Task for TiN (rock salt): tune the pressure until the shear modulus hits 219.6 GPa, within 0.8 GPa. All runs use PBEsol in Quantum ESPRESSO 7.5. We can run the calculations only at 0, 2.5, 5, 7.5 and 10 GPa.

At 10 GPa the calculation returns 222.1 GPa. Since the first run already uses an extreme setting and its value is too high, the search can only move one way. 7.5 GPa is next and gives 218.0 GPa. The search ends here without a setting that fits. Results for 7.5 GPa and 10 GPa lie on either side of 219.6 GPa, and neither is close enough. Of the two, 7.5 GPa is closest, giving 218.0 GPa. Interpolating linearly between them gives about 8.5 GPa.